The question here is at which share of La replaced by Sc the density of LaP (rock salt) reaches 4.841 g/cm³, within 0.090 g/cm³. We answer it with calculations using PBEsol in VASP. Calculations are available only at the following settings: 0, 25, 50, 75 and 100 %.

Starting at 100 %, we obtain 3.478 g/cm³.

With the first run at the edge of the range and its value too low, there is just one direction left. We continue with 50 % and obtain 4.486 g/cm³.

A straight line through the two latest points meets the target at roughly 32 %, so the next run is at the nearest available setting, 25 %. It yields 4.895 g/cm³.

With this result the target of 4.841 g/cm³ is met, and the search ends.